Screening crystals of space group P6_222 for a target lattice parameter c

Which of these 10 crystals of space group P6_222 has a lattice parameter c of 7.5842 Å, within 0.0500 Å? We calculate the lattice parameter c one candidate at a time, using revTPSS in VASP.

For every candidate, the mean atomic mass is known in advance. It is given below.

```
candidate  mean atomic mass (u)
Al2W                      79.27
WAs2                     111.23
VGa2                      63.46
VSi2                      35.70
TiO2                      26.62
VPb2                     155.11
WSi2                      80.00
GeO2                      34.88
VAs2                      66.93
WGe2                     109.70
```

Earlier results for crystals of space group P6_222 show that a higher mean atomic mass mostly goes with a larger lattice parameter c. This guides the choice.

The first run is on TiO2. It gives 6.3248 Å. Too low. We choose WAs2, with a higher mean atomic mass of 111.23 u. It gives 7.4640 Å. The value falls short. A crystal with a higher mean atomic mass should help. VPb2, at 155.11 u, gives 7.5624 Å. This is the crystal that was looked for. The search ends after three runs.